**The effective electron mass as a search criterion across crystals of two elements**

We look among 12 crystals of two elements for one with an effective electron mass of 0.166 mₑ, within 0.010 mₑ. The effective electron mass is calculated for one candidate at a time, with PBEsol+D3 in SIESTA.

For each candidate, the minimum direct gap is known from earlier calculations. The values are as follows.

| candidate | minimum direct gap (eV) |
|---|---|
| MgS (P6_3mc) | 3.5 |
| NaI (rock salt) | 3.9 |
| AlAs (wurtzite) | 1.8 |
| NaCl (rock salt) | 5.2 |
| CdS (zinc blende) | 1.3 |
| NaBr (rock salt) | 4.3 |
| CuI (zinc blende) | 1.6 |
| NaH (rock salt) | 4.6 |
| SrO (rock salt) | 3.2 |
| MgF2 (rutile) | 6.7 |
| Rb2Te (antifluorite) | 2.3 |
| Na2Te (antifluorite) | 2.2 |

This trend holds for crystals of two elements in earlier results: a larger minimum direct gap mostly means a larger effective electron mass. It guides the next choice. The first candidate is NaI. Its effective electron mass comes out at 0.256 mₑ. This is too high, so a crystal with a smaller minimum direct gap is next: Rb2Te, with 2.3 eV. It gives 0.283 mₑ. Against expectation, Rb2Te moved the result away from the target. Minimum direct gap is only part of the picture. The search continues. Since the value is too high, we try CdS. Its minimum direct gap of 1.3 eV is smaller. The result is 0.125 mₑ. A straight line gives about 1.6 eV for the minimum direct gap. Among the remaining crystals, CuI (1.6 eV) is nearest. The result is 0.164 mₑ. It meets the target within the tolerance. The search ends after four runs.